W2Mo (Fmmm): finding the right thickness of a film with (010) faces for a target density of states near the Fermi level

We want the density of states near the Fermi level of W2Mo (Fmmm) at 0.85 states/eV per atom, within 0.01 states/eV per atom, and need the thickness of a film with (010) faces that gets us there. Method: PBEsol, program: VASP 6.6.1. The available settings are limited to 4.5, 6.7, 8.9 and 11.1 Å, and the answer must be sought among these.

At 4.5 Å the first run comes out at 0.97 states/eV per atom. Since the first run already used an extreme setting and its value was too high, the search can only move one way. 8.9 Å is next and gives 0.84 states/eV per atom. 8.9 Å does it, with 0.84 states/eV per atom. That is two runs in total.